# Target ionisation energy in sheets that contain chlorine

Which of 11 sheets that contain chlorine has an ionisation energy of 5.6 eV, within 0.1 eV? The ionisation energy is calculated with AM05 in SIESTA, one candidate at a time. The table below lists the band gap of every candidate, taken from earlier calculations.

\begin{tabular}{lr}
\hline
candidate & band gap (eV) \\
\hline
AlClO & 5.989 \\
TiRuCl6 & 0.824 \\
MgCl2 & 6.312 \\
ZnCd3Cl8 & 4.303 \\
TiCdBrCl5 & 1.825 \\
ZnCl2 & 4.954 \\
TiCdCl6 & 2.034 \\
TiCdBr5Cl & 1.497 \\
TiCdBr3Cl3 & 1.688 \\
CrCl3 & 1.626 \\
NiRuCl6 & 0.397 \\
\hline
\end{tabular}

Earlier results for sheets that contain chlorine show that those with a larger band gap mostly have a higher ionisation energy. This guides the choice of candidates.

1. We start with MgCl2: 8.2 eV.
2. The result exceeds the target. Moving to a smaller band gap, we take TiRuCl6 (0.824 eV), which gives 5.6 eV.

With this result the crystal in question is found, after two runs.